Search for the pressure that gives AlGa2P3 (Cm) the wanted lattice parameter b

At which pressure does the lattice parameter b of AlGa2P3 (Cm) reach 3.808 Å, within 0.003 Å? This was determined with r2SCAN calculations in VASP 6.6.1. Runs are restricted to 0, 1, 2, 3 and 4 GPa.

At 0 GPa, the initial value is 3.849 Å. So far the result is too high, and pressure usually shortens the lattice parameters. The search therefore moves to 2 GPa, where the value is 3.821 Å. A straight line through the last two runs reaches the target at about 2.9 GPa. The nearest available setting is 3 GPa, which gives 3.808 Å. This lies within the tolerance, so the search ends here.